## Selection of a crystal from crystals of space group P2_1/m by its density

The search is for a crystal among 15 crystals of space group P2_1/m whose density is 5.5 g/cm³ within 0.2 g/cm³. Calculations with PBE in VASP are done for one candidate at a time. The known values of mean atomic mass for all candidates are given in the following table.

| candidate | mean atomic mass (u) |
|---|---|
| Si | 28 |
| BN | 12 |
| Ba | 137 |
| Mg | 24 |
| RbBr | 83 |
| Bi | 209 |
| LiBe | 8 |
| Na | 23 |
| Mg4S | 26 |
| TiNi | 53 |
| Ge2Sb2Se | 94 |
| BaS | 85 |
| VAl2N3 | 24 |
| SnO | 67 |
| Sn | 119 |

Among crystals of space group P2_1/m, mean atomic mass and density mostly rise together according to earlier results. This trend was used to pick the next candidate.

The first candidate is BN, for which a density of 2.7 g/cm³ is obtained.

As the result is below the target, RbBr was chosen next for its higher mean atomic mass (83 u). This gives 3.2 g/cm³.

This is too low, so a crystal with a higher mean atomic mass is taken next: Sn, with a mean atomic mass of 119 u. It gives 7.1 g/cm³.

Taking the last two results as a straight line, the target corresponds to a mean atomic mass of roughly 104 u. Ge2Sb2Se (94 u) is the nearest remaining candidate, and 5.5 g/cm³ is obtained for it.

The result lies within tolerance, so this is the crystal being searched for.